Which of 13 crystals of two elements has a longitudinal speed of sound of 5.423 km/s, within 0.100 km/s? The longitudinal speed of sound is calculated one candidate at a time with PET-OMat-S in UPET 0.3.1. The table below gives the known mean atomic mass for each candidate.

| candidate | structure | mean atomic mass (u) |
|---|---|---|
| Mg2Sn | antifluorite | 55.77 |
| ZrBe12 | I4/mmm | 15.34 |
| AlAs | Pa-3 | 50.95 |
| SiGe | Pmma | 50.36 |
| CoH | rock salt | 29.97 |
| MgS | zinc blende | 28.18 |
| Ga4As3 | R-3m | 71.95 |
| Zn3Pt2 | P6_3/mmc | 117.26 |
| LuN | rock salt | 94.49 |
| MnPt3 | Cu3Au type | 160.04 |
| RhRu3 | Imm2 | 101.53 |
| AlTe | rock salt | 77.29 |
| CoCu3 | C2/m | 62.39 |

The choice is guided by earlier results for crystals of two elements. In these, the longitudinal speed of sound is mostly lower where the mean atomic mass is higher.

1. Mg2Sn is calculated first. The longitudinal speed of sound is 4.203 km/s.
2. The result falls short of the target. We move to MgS, with a lower mean atomic mass of 28.18 u, and get 6.340 km/s.
3. From a straight line through the last two points, the target lies near a mean atomic mass of 40.02 u. We take CoH, at 29.97 u, and get 6.800 km/s.
4. CoH did not follow the expected trend. Its result moved away from the target, so the mean atomic mass does not explain everything. The search continues. To bring the value down, a crystal with a higher mean atomic mass is chosen. This is AlAs (50.95 u), which gives 5.383 km/s.

This crystal matches the target. No further candidates are needed.